### Search over biaxial strain in the (110) plane for a chosen volume per atom of RhRu3 (Cu3Au type)

At which biaxial strain in the (110) plane does the volume per atom of RhRu3 (Cu3Au type) come to 13.776 Å³, within 0.030 Å³? This was answered with PET-MAD-S 1.6 calculations in UPET. Runs were possible only at 0, +1, +2 and +3 %.

The first run, at 0 %, gave 13.572 Å³. The value so far was too low. Since stretching a crystal usually gives it more volume, the next run used +2 %, which gave 13.966 Å³.

From a straight line through the last two points, the target lay at about +1.0 %. A run at the nearest available setting, +1 %, returned 13.769 Å³. The result fell inside the tolerance, so no further runs were made. The search took three runs.